Biaxial strain in the (111) plane as a control parameter for the density of CdS (zinc blende)

For CdS (zinc blende), the biaxial strain in the (111) plane required to bring the density to 4.59 g/cm³, within 0.02 g/cm³, was established by a series of PBE calculations with VASP. Only the settings -3, -1.5, 0, +1.5 and +3 % could be sampled in the calculations.

At +3 %, a value of 4.44 g/cm³ was obtained.

The value obtained so far was too low. Since stretching a crystal usually lowers its density, the search moved to +1.5 %, which gave 4.52 g/cm³.

A linear estimate based on the last two results places the target near +0.2 %. The closest available setting is 0 %, at which 4.60 g/cm³ was obtained.

Agreement within the tolerance was thereby reached after three runs, and the search was ended.